**Setting the density of WO3 (ReO3 type) by varying the share of W replaced by Mo**

The density of WO3 (ReO3 type) depends on the share of W replaced by Mo. Runs with PET-OMAD-S in UPET are used to find where it comes to 7.00 g/cm³, within 0.10 g/cm³. Runs can only be done at 0, 33.3, 66.7 and 100 %. Nothing in between is available.

The first run, at 33.3 %, gives 6.12 g/cm³.

Too low so far, and one run alone gives no direction. At 0 %, the second run yields 6.98 g/cm³. That is close enough to the target of 7.00 g/cm³, so the search stops here after two runs.